I wanted to find the strain along the line at right angles to a shortest lattice vector under uniaxial stress at which ZrPtSn2Se4S4 (single layer) has a band gap of 0.847 eV (tolerance 0.007 eV), so I ran the unnamed code with r2SCAN at several settings. Any run I do has to be at one of 0, +0.75, +1.5 and +3 %, as no other settings are possible.

My first run, at 0 %, gave 0.897 eV. The value from my first run was too high, and that run had used the last setting available in that direction. That left one side only, so I tried +1.5 % and got 0.844 eV. This meets the target of 0.847 eV within the tolerance, and I ended the search after two runs.